## Which of the crystals of three elements has the wanted bulk modulus

11 crystals of three elements. Looking for a bulk modulus of 151.5 GPa (within 7.0 GPa). One calculation per candidate, PET-OMat-S in UPET 0.3.1. The table lists the mean nearest-neighbour distance for each candidate. These values come from earlier calculations.

```
candidate  structure  mean nearest-neighbour distance (Å)
VNi2Sn       Heusler                                2.615
Mg6SnAs         Amm2                                2.923
CdZnS2          P3m1                                2.413
Fe2CoPt5      P4/mmm                                2.702
Ba5SeS4         C2/m                                3.227
Ti2MnIr       P4/mmm                                2.606
TiAl2Pt      Heusler                                2.702
Ti3CN2          Cmcm                                2.124
HfSiC2        P6_3mc                                1.961
MgTaHg6        P-6m2                                2.999
NbCo2Ni         Pmm2                                2.460
```

Among crystals of three elements, earlier results link a larger mean nearest-neighbour distance to a lower bulk modulus in most cases. The choice follows this.

First candidate: Ba5SeS4. Bulk modulus: 40.0 GPa. Under target, so smaller mean nearest-neighbour distance next. Candidate VNi2Sn, mean nearest-neighbour distance 2.615 Å. Result: 152.6 GPa. The crystal we looked for is found. The search ends.